## Screening of films that contain calcium with respect to electron affinity

Among 14 films that contain calcium, the one with an electron affinity of 2.6 eV, within 0.1 eV, was sought. The electron affinity was calculated for one candidate at a time at the PBE0@PBE level with GPAW 26.7.0. The structures used here were obtained from a preceding relaxation with PBEsol. Below, the band gap known from earlier calculations is tabulated for each of the candidates.

| candidate | crystal structure | film | band gap (eV) |
|---|---|---|---|
| SrCaF4(101) | P4/mmm | 12.9 Å | 9.23 |
| CaH2(010) | Pnma | 3.5 Å | 5.32 |
| CaPbTe2(11-20) | R-3m | 9.0 Å | 2.65 |
| Ca2OsH6(111) | Fm-3m | 4.1 Å | 4.39 |
| CaF2(001) | Pnma | 13.9 Å | 9.19 |
| Ca4SiGe(101) | P4/mmm | 16.4 Å | 1.74 |
| BaCaH2Cl2(100) | – | 9 Å, Ca at the surface | 5.91 |
| CaZnF4(010) | Cmmm | 3.5 Å | 6.70 |
| Ca2ZrSnS6(010) | P2_1/c | 10.5 Å | 2.52 |
| CaLiAlF6(11-20) | P312 | 5.0 Å | 9.13 |
| Ca2BrCl3(11-20) | P-6m2 | 11.8 Å | 6.13 |
| SrCaO4(100) | I422 | 7.3 Å | 4.65 |
| BaCaF4(11-20) | R-3m | 10.3 Å | 8.08 |
| CaMg2Bi2(0001) | P-3m1 | 7.6 Å | 1.91 |

For films that contain calcium, earlier results indicate that the electron affinity is mostly smaller when the band gap is larger. This relation was applied in selecting the candidates.

The calculation for CaLiAlF6(11-20), chosen as the first candidate, yielded 1.4 eV. This result is too low, so a crystal with a smaller band gap was chosen next: Ca2BrCl3(11-20), whose band gap is 6.13 eV. It gave 1.4 eV. As the value was too low, CaPbTe2(11-20) was taken next because of its smaller band gap of 2.65 eV. A value of 2.7 eV was obtained. Agreement within the tolerance was thereby obtained, and the search among the crystals was ended after three runs.